We sought the share of Sb replaced by As at which the volume per atom of GaIn5Sb5P (Cm) reaches 33.162 Å³, within 0.200 Å³, using SevenNet-l3i5 calculations in SevenNet. No setting other than 0, 20, 60, 80 and 100 % is accessible to the calculations.

The first run, at 100 %, gave 28.102 Å³. At the end of the range, the first run fell short of the target. This leaves only settings on one side as candidates. We therefore turn to 60 %. It gives 30.146 Å³. A straight line through the last two runs reaches the target at about 1 %. The nearest available setting is 0 %, which gave 33.626 Å³. With the target between the results at 0 % and 60 %, the next run was placed at 20 %. It yielded 32.393 Å³. The search ends without a suitable setting. The neighbouring settings 0 % and 20 % bracket the target of 33.162 Å³. Both results lie outside the tolerance. The nearer result is 33.626 Å³, obtained at 0 %. Linear interpolation places the target at about 8 %.